## Volume per atom of Sc3Ga3In2 (P-6m2) as a function of strain along [0001] under uniaxial stress

Goal: the strain along [0001] under uniaxial stress where Sc3Ga3In2 (P-6m2)'s volume per atom comes to 19.760 Å³, within 0.010 Å³. Calculations are done with LDA in VASP. The choice of setting is limited to -1, 0, +1 and +2 %.

First run: 0 %. Result: 19.832 Å³.
So far the value is too high. Since stretching a crystal usually gives it more volume, we move to −1 %. The result is 19.758 Å³.
This is within the tolerance of the target value. We stop here after two runs.